Here the goal is a work function of 3.62 eV, to within 0.03 eV, among 11 films with (100) faces that contain silicon. I did the calculations one by one with PBEsol in VASP. From earlier calculations I already had the mean nearest-neighbour distance of each candidate:

\begin{tabular}{lrrr}
\hline
candidate & crystal structure & film & mean nearest-neighbour distance (Å) \\
\hline
Pt3Si2Ge(100) & – & 8 Å, Ge at the surface & 2.4306 \\
CaNi2Si2(100) & I4/mmm & 7.9 Å & 2.3774 \\
HfSiO(100) & P4/nmm & 8.2 Å & 2.2197 \\
ZrTiSi2(100) & Pmn2\_1 & 5.5 Å & 2.4853 \\
TiNiSi2(100) & – & 8 Å, Ti at the surface & 2.3783 \\
CeIr2Si2(100) & I4/mmm & 6.1 Å & 2.5034 \\
HfCoNiSi2(100) & I-4m2 & 3.7 Å & 2.2413 \\
LaMnRuSi2(100) & I-4m2 & 8.1 Å & 2.5026 \\
HfMoSi(100) & Pnma & 3.5 Å & 2.5427 \\
Ni2SiGe(100) & P2\_1 & 4.6 Å & 2.3314 \\
ZrFe2Si2(100) & I4/mmm & 3.8 Å & 2.3531 \\
\hline
\end{tabular}

In earlier results for films with (100) faces that contain silicon, the ones with a larger mean nearest-neighbour distance mostly had a smaller work function, which is what I used here.

1. First I calculated ZrFe2Si2(100) and got 4.63 eV.
2. Since the value is too high, the next choice is HfMoSi(100), whose mean nearest-neighbour distance is larger at 2.5427 Å. The result is 3.62 eV.

So this is the crystal I was looking for.